Target: a minimum optical phonon frequency of 84.0 cm⁻¹ for BaLiAs (P-6m2), within 0.4 cm⁻¹, reached by adjusting the pressure. Method: PBEsol, in GPAW 26.7.0. The possible settings for a run are limited to 0, 0.5, 1 and 1.5 GPa, so the answer has to be found among these values.

A first calculation at 0 GPa returns 78.0 cm⁻¹.

At the outer end of the range, the first run fell short of the target. This leaves one direction open, and the protocol continues with 1 GPa. The value obtained there is 83.9 cm⁻¹. The deviation from the target is now within the tolerance. The search therefore ends after two runs.